Search over pressure for ZrB2 (P6/mmm). Target shortest interatomic distance: 1.765 Å within 0.003 Å. Each run is a PBEsol calculation in the unnamed code. The available settings are -1, 0, 0.9, 2.1, 4.5, 9, 15, 22.5 and 30 GPa. No others can be run.

First setting 0 GPa. The value comes out as 1.822 Å. The result is too high. From physics, pressure usually brings the atoms closer together. That points to 9 GPa as the next setting. 9 GPa gives 1.802 Å. Drawing a straight line through the two latest runs points to about 25.65 GPa. So the next run is at 22.5 GPa, which gives 1.777 Å. By a straight line through the last two results, the target lies near 28.98 GPa. 30 GPa is the closest setting available. It yields 1.765 Å. This lies within the tolerance. The search ends.